The aim is the pressure at which KGdIr2S6 (P4/mmm) has a mean nearest-neighbour distance of 2.4862 Å (tolerance 0.0020 Å). Runs were done with MACE-MPA-0 in MACE. The setting can only take the values 0, 1, 2 and 4 GPa.

A first run at 0 GPa yields 2.5154 Å. The value so far is too high. Since pressure usually brings the atoms closer together, the next setting to try is 2 GPa, which gives 2.4996 Å. Fitting a line through the last two results puts the target near 3.7 GPa. I ran the nearest setting, 4 GPa: 2.4852 Å. The target was 2.4862 Å, and this result is within the tolerance, which ends the search.

All runs described above, in the order they were made:

```
pressure (GPa)  mean nearest-neighbour distance (Å)
0                                            2.5154
2                                            2.4996
4                                            2.4852
```